The aim is to set the biaxial strain in the (0001) plane so that Hf3P2S3 (P-62m) reaches a density of 7.9 g/cm³, to within 0.1 g/cm³. Calculations with PBE in Quantum ESPRESSO 7.5 are used for this. Calculations can be run at -4.5, -3, -1.5 and 0 %, and at no other setting.

At 0 %, the starting point, the value is 7.4 g/cm³.

So far the value is too low. Since stretching a crystal usually lowers its density, the search moves to −1.5 %. The result is 7.6 g/cm³.

Closer, but not there yet. Going further, to −3 %, gives 7.7 g/cm³.

We have not gone far enough. The next run is at −4.5 %, a step further on. It returns 7.9 g/cm³.

That lies within the tolerance. The search is complete after four runs.